Which of 13 crystals that contain silver has an elastic constant C33 of 206 GPa, within 6 GPa? Candidates are calculated one at a time with r2SCAN in VASP 6.6.1. We list the volume per atom of the candidates in the table below. The values are taken from earlier calculations.

```
candidate           volume per atom (Å³)
Sc2AgAsSe2 (I-4m2)                 27.82
BeAg2SnS4 (I-42m)                  21.12
AlAgHg2Te4 (I-42m)                 33.04
Al4Ni3Ag (P4/mmm)                  12.79
GaAgHg2Se4 (I-42m)                 27.22
CdCuAgSiSe4 (I-4)                  23.97
In3AgP2Te2 (P-4m2)                 29.59
TlAgO2 (R-3m)                      16.32
Al2AgAsSe2 (I-4m2)                 24.06
In2AgAsSe2 (I-4m2)                 28.25
AlAgTe2 (I-42d)                    30.68
BeAg2PbS4 (I-42m)                  21.83
InAgO (P4/mmm)                     17.41
```

Among crystals that contain silver, a larger volume per atom mostly goes with a lower elastic constant C33. This is known from earlier results. We use it to choose the next candidate.

For GaAgHg2Se4, the first candidate, the elastic constant C33 is 63 GPa. The result is below the target. A smaller volume per atom is chosen next: Al4Ni3Ag, with 12.79 Å³, which gives 206 GPa. The crystal therefore meets the target. No further candidates were examined.